At which biaxial strain in the (0001) plane does the volume per atom of Nb2BiSbS4 (P-3m1) reach 21.455 Å³, within 0.040 Å³? This is answered with PBE calculations in VASP. The available settings are limited to -1, -0.5, 0, +0.5 and +1 %.

Run 1 at +1 % yields 21.989 Å³. The value is too high. Since stretching a crystal usually gives it more volume, the next setting is 0 %, which gives 21.623 Å³.

The last two runs, joined by a straight line, put the target near -0.46 %. The run at -0.5 %, the closest setting available, gives 21.442 Å³. This meets the target of 21.455 Å³ within tolerance, so no further runs are needed.